**Search for the biaxial strain in the (001) plane at which SiSe2 (Ibam) reaches a given volume per atom**

The search looks for the biaxial strain in the (001) plane that brings the volume per atom of SiSe2 (Ibam) to 27.2 Å³ within 0.1 Å³, using r2SCAN+rVV10 calculations in VASP. Calculations can be run at -1.5, -0.75, 0, +0.75 and +1.5 % and at no other settings.

Starting at 0 %, the result is 27.9 Å³.

It is known that stretching a crystal usually gives it more volume. As the value so far is too high, -0.75 % is chosen next and yields 27.5 Å³.

The last two runs give a linear estimate of about -1.31 %, so the next run is at -1.5 %, the nearest available setting. It gives 27.1 Å³.

The result lies within the tolerance of the target, and the search stops after three runs.